## Selection from crystals of space group R3 by mean nearest-neighbour distance

Which of 13 crystals of space group R3 has a mean nearest-neighbour distance of 2.408 Å, within 0.030 Å, is examined here with PET-MAD-S 1.6 in UPET, the mean nearest-neighbour distance being calculated for one candidate at a time.

The following table gives the mean atomic mass of every candidate, which is known in advance.

```
candidate    mean atomic mass (u)
ScGaO3                       32.5
Pd4Bi4TeSe3                 135.5
Ga2In2P3F3                   51.9
CoNi3Si4                     43.4
Mg2TiSiO6                    22.1
Ga2InN3                      49.4
AlGa2InSe6                   75.5
AlGa2InO6                    37.7
AlGa2InS6                    47.4
MgCdPb2O6                    64.7
Si3Pb3N8                     58.4
Ca4Si6BC                     29.3
SiGe7                        67.1
```

The choice of candidates was guided by earlier results for crystals of space group R3, according to which those with a higher mean atomic mass mostly show a larger mean nearest-neighbour distance. For AlGa2InO6, the first crystal calculated, the mean nearest-neighbour distance comes out as 1.927 Å. This result is too low, so a crystal with a higher mean atomic mass is taken next: SiGe7, with a mean atomic mass of 67.1 u. It gives 2.417 Å. This crystal meets the target within the tolerance and is thus the one being looked for.